The task is to pick from 13 crystals of space group I4/mmm the one whose longitudinal speed of sound comes within 0.20 km/s of 5.69 km/s. Calculations with PBE in SIESTA are run for one candidate at a time. For each candidate we already know the mean atomic mass, as shown in the following table.

| candidate | mean atomic mass (u) |
|---|---|
| Li3AuI4 | 90.7 |
| TiH2 | 16.6 |
| Sr4As2O | 73.8 |
| BaO2 | 56.4 |
| Li3AuBr4 | 67.2 |
| Au | 197.0 |
| Li2PtH4 | 30.4 |
| Li2NiH4 | 10.9 |
| Sr2Ca2AsPBr2 | 65.1 |
| C | 12.0 |
| Mg3Cu2O5 | 28.0 |
| ZrH2 | 31.1 |
| Sr4Sb2O | 87.1 |

Earlier results for crystals of space group I4/mmm show that mean atomic mass and longitudinal speed of sound mostly move in opposite directions, so that a higher mean atomic mass tends to go with a smaller value of longitudinal speed of sound. We use this to guide the choice among the candidates.

We start with Li3AuI4, for which the calculation gives 2.76 km/s.

That falls short, so we pick a candidate with a lower mean atomic mass, namely Sr2Ca2AsPBr2 (65.1 u), which yields 4.37 km/s.

From a linear estimate through the last two results, the target should lie at a mean atomic mass near 44.1 u. Of the candidates still open, BaO2 at 56.4 u is nearest. It gives 4.51 km/s.

This is too low, so we turn to a crystal with a lower mean atomic mass: ZrH2, whose mean atomic mass is 31.1 u. It gives 5.60 km/s.

This crystal is therefore the one we were looking for.